# Search over strain along [111] under uniaxial stress for a given maximum zone-centre phonon frequency without LO shift of Li2Te (antifluorite)

The aim of this series of runs is to find the strain along [111] under uniaxial stress at which the maximum zone-centre phonon frequency without LO shift of Li2Te (antifluorite) reaches 305.19 cm⁻¹, within 0.40 cm⁻¹. Each run is a PBEsol calculation in Quantum ESPRESSO 7.5. The settings available for runs are -1.2, 0, +1.2 and +2.4 %, and each run uses exactly one of them.

The search begins at +2.4 %, where the result is 303.81 cm⁻¹. The search began at one end of the settings, where the result turned out too low. Only one direction was left open after that, and the following run, at 0 %, gave 307.22 cm⁻¹. A linear estimate from the last two runs places the target near +1.4 %, so the next run is made at the nearest available setting, +1.2 %. It yields 305.40 cm⁻¹. As this lies within the tolerance of the target, the search ended at this point.

For reference, the following table gives each of these runs in the sequence in which they were performed.

```
strain (%),"max. phonon at Γ, no LO shift (cm⁻¹)"
2.4,303.81
0,307.22
1.2,305.40
```